Target: a density of states near the Fermi level of 0.62 states/eV per atom for NbN (WC type), tolerance 0.01 states/eV per atom. Variable: thickness of a film with (11-20) faces. Calculations: PBE in VASP. The accessible settings are limited to 5.9, 8.9, 11.8 and 14.8 Å.

Starting at 11.8 Å, the calculation gives 0.43 states/eV per atom. This is below the target. One run does not show which direction to go, so a second run is made at 14.8 Å. It gives 0.36 states/eV per atom. The last step went in the wrong direction. The next run is at 8.9 Å, on the other side. It gives 0.56 states/eV per atom. Continuing in the same direction, the run at 5.9 Å gives 0.63 states/eV per atom. This satisfies the tolerance, so no further runs are needed. Total: four runs.